The question here is at which biaxial strain in the (0001) plane the volume per atom of MoSiC2 (P3m1) reaches 12.15 Å³, within 0.02 Å³. Calculations with PBE in Quantum ESPRESSO 7.5 are used to answer it. Calculations can be run only at the following settings: 0, +0.8, +1.6 and +2.4 %.

A first run at +0.8 % gives 11.88 Å³.

The value so far is too low. Since stretching a crystal usually gives it more volume, the next run moves to +2.4 %, which gives 12.15 Å³. That result is close enough to 12.15 Å³, and the search stops.